# Effective hole mass of AlN (wurtzite) as a function of biaxial strain in the (0001) plane

The search described here concerns the biaxial strain in the (0001) plane at which the effective hole mass of AlN (wurtzite) attains 0.86 mₑ, allowing a deviation of 0.01 mₑ. It relies on calculations with PBEsol, run in GPAW 26.7.0. The set of permitted settings comprises -2, 0, +1 and +2 % and nothing beyond these.

At +2 %, the first run produces a value of 0.63 mₑ. A result below the target at the outermost setting leaves only one direction open for the search. The calculation proceeds to 0 %, which gives 0.66 mₑ. The last run approached the target but did not reach it. Continuing in the same direction, a calculation at -2 % returns 0.86 mₑ. The result is therefore close enough to the target of 0.86 mₑ, and the search ends after three runs.